# Matching a wanted elastic constant C12 within crystals that contain magnesium

Using SIESTA with WC, we calculate the elastic constant C12 of 9 crystals that contain magnesium one by one until one comes to 45 GPa, within 2 GPa.

Earlier calculations already provide the formation energy for every candidate, listed here.

```
candidate,formation energy (eV/atom)
Mg3ZnO4 (R-3m),-2.6339
MgSiAs2 (I-42d),-0.3070
MgHgPb2As4 (I-4),0.0050
Mg3SeO2 (P-3m1),-2.0235
MgZn2Se3 (I-4m2),-0.8176
MgO (rock salt),-2.8763
MgHgSn2As4 (I-4),-0.1527
MgPbN2 (R-3m),-0.0300
MgZrN2 (R-3m),-1.7266
```

Among crystals that contain magnesium, a higher formation energy has mostly gone with a lower elastic constant C12 in earlier results, and the search uses this as a guide. First, Mg3ZnO4: the result is 80 GPa. To bring the value down, the next candidate has a higher formation energy. This is MgSiAs2 at -0.3070 eV/atom, giving 45 GPa. With this, the crystal that was looked for is found.